## Determining the biaxial strain in the (010) plane needed for a given density of Si6Ge3Sn2C (P1)

The task is to find the biaxial strain in the (010) plane at which Si6Ge3Sn2C (P1) has a density of 4.231 g/cm³, allowing a deviation of 0.008 g/cm³. To do so, we perform calculations with PBEsol in the unnamed code. Only the settings 0, +1, +2 and +3 % are available for the calculations.

Our starting point is 0 %, which gives 4.289 g/cm³.

The current value is too high. From physics we expect the following: stretching a crystal usually lowers its density. Following this, we continue with +1 % and obtain 4.230 g/cm³.

This lies within the tolerance, and we stop the search at this point.